## Screening films that contain phosphorus for a wanted ionisation energy

The question is which of 12 films that contain phosphorus has an ionisation energy of 5.76 eV, within 0.05 eV. The ionisation energy is calculated for one candidate at a time with PBE+D3 in CP2K. For the structures themselves, a relaxation with PBE was done first, and these calculations start from it. Earlier calculations give the band gap for every candidate, listed below.

<table>
<tr><th>candidate</th><th>crystal structure</th><th>film</th><th>band gap (eV)</th></tr>
<tr><td>GaIn4As3P2(100)</td><td>Imm2</td><td>4.2 Å</td><td>1.31</td></tr>
<tr><td>Ga2AsP(11-20)</td><td>R3m</td><td>4.0 Å</td><td>1.78</td></tr>
<tr><td>In3Sb2P(11-20)</td><td>P3m1</td><td>6.8 Å</td><td>0.49</td></tr>
<tr><td>Al5Ga5In5As9P6(010)</td><td>–</td><td>10 Å, P at the surface</td><td>0.82</td></tr>
<tr><td>GaInAsP(010)</td><td>Cm</td><td>10.3 Å</td><td>1.07</td></tr>
<tr><td>Al4AsP3(11-20)</td><td>R3m</td><td>3.9 Å</td><td>2.24</td></tr>
<tr><td>Al2Ga3As3P2(11-20)</td><td>R3m</td><td>8.0 Å</td><td>1.17</td></tr>
<tr><td>AgPS3(110)</td><td>C2/m</td><td>11.3 Å</td><td>1.50</td></tr>
<tr><td>Li3P(11-20)</td><td>P6_3/mmc</td><td>6.3 Å</td><td>0.92</td></tr>
<tr><td>Al3Ga3Sb3As2P(10-10)</td><td>P31m</td><td>18.8 Å</td><td>0.49</td></tr>
<tr><td>Ga5SbAs2P2(11-20)</td><td>R3m</td><td>4.1 Å</td><td>1.56</td></tr>
<tr><td>Ga2SbP(11-20)</td><td>P3m1</td><td>4.1 Å</td><td>1.55</td></tr>
</table>

For films that contain phosphorus, earlier results show that those with a larger band gap mostly have a higher ionisation energy. That helps decide which candidate to try next.

For the first calculation I took Al5Ga5In5As9P6(010). The result is 5.13 eV. Since the result is too low, I moved to a crystal with a larger band gap, namely AgPS3(110) (1.50 eV), which gives 5.78 eV. That is within tolerance, so this crystal is the answer to the search.